We want the pressure at which WMoSe4 (P-3m1) has an effective hole mass of 0.851 mₑ, give or take 0.008 mₑ. The runs below use LDA in SIESTA. You can't pick an arbitrary value here. Runs are possible only at 0, 1.5, 3 and 6 GPa.

At 0 GPa the result is 0.952 mₑ. Too high on the first try, and that try was already at one end of the range. So the remaining candidates all lie on one side, and the next run uses 1.5 GPa, giving 0.876 mₑ.

Right direction, not far enough yet. The run at 3 GPa gives 0.837 mₑ. Between 1.5 GPa and 3 GPa the result passes through 0.851 mₑ, yet both land outside the tolerance. There is no setting in between to try. Of the two, 3 GPa comes closer, giving 0.837 mₑ. Interpolating linearly, the target would be reached at roughly 2.5 GPa.